The aim is to find, among 12 crystals of space group P2/m that contain nitrogen, a crystal with a bulk modulus of 176 GPa, allowing 3 GPa. Calculations with PET-OMAD-S in UPET are done for one candidate after another. As a starting point, the following table gives the volume per atom of each candidate, taken from earlier calculations.

| candidate | volume per atom (Å³) |
|---|---|
| Sc5InN6 | 11.374 |
| ScAl2InN4 | 10.049 |
| NaScZn4N4 | 11.239 |
| Sc4Ga3InN8 | 10.860 |
| Zr2TiN3 | 11.019 |
| YSc2AlN4 | 11.365 |
| Sc4Al3InN8 | 10.367 |
| YScAl2N4 | 10.508 |
| YScN2 | 12.733 |
| Sc4Al2GaInN8 | 10.495 |
| HfTaNb2N4 | 10.687 |
| Y2ScAlN4 | 12.053 |

For crystals of space group P2/m that contain nitrogen, earlier results indicate that the bulk modulus is mostly lower where the volume per atom is larger. This relation helps in choosing which candidate to try. The search starts with YSc2AlN4, whose bulk modulus is found to be 192 GPa. As the value is too high, the next candidate should have a larger volume per atom. For Sc5InN6, with 11.374 Å³, the calculation gives 198 GPa. Against the guiding tendency, Sc5InN6 ends up further from the target, a reminder that the volume per atom is not all that counts. We carry on. Being above the target, this result leads us to Y2ScAlN4, which has a larger volume per atom of 12.053 Å³. The calculation returns 179 GPa. This crystal is therefore the one being looked for, and the search stops.